For Al2Ga2Se3S (P3m1), the question was at which pressure its band gap would equal 1.52 eV, to within 0.02 eV. Runs with HSE06@PBE in GPAW were made to answer it. The structures used here had previously been relaxed with r2SCAN+D3(BJ). Only the settings 0, 1, 2, 3 and 4 GPa were available for the runs.

The first run, at 0 GPa, gave 1.76 eV. Since the first run was at the limit of the range and gave too high a value, every remaining candidate lay on one side of it. The following run used 1 GPa and returned 1.62 eV.

A linear estimate from the last two runs put the target at about 1.7 GPa, so the next run was made at the nearest available setting, 2 GPa. It gave 1.52 eV. With 1.52 eV at 2 GPa, the target was met, after three runs.